Share of Ga replaced by Al required for a given lattice parameter a of Ga5InN6 (Pm)

For Ga5InN6 (Pm), the share of Ga replaced by Al is sought at which the lattice parameter a equals 5.56 Å within 0.01 Å. All runs use TPSS in VASP 6.6.1. Of all possible settings, only 0, 40, 60, 80 and 100 % are covered by calculations.

At 0 %, the starting point, the result is 5.66 Å. Too high a value at the very first setting, which lies at one end of the range, leaves settings on one side only. Of these, 60 % is tried next and gives 5.56 Å. With that, the result lies within the tolerance, and the search stops after two runs.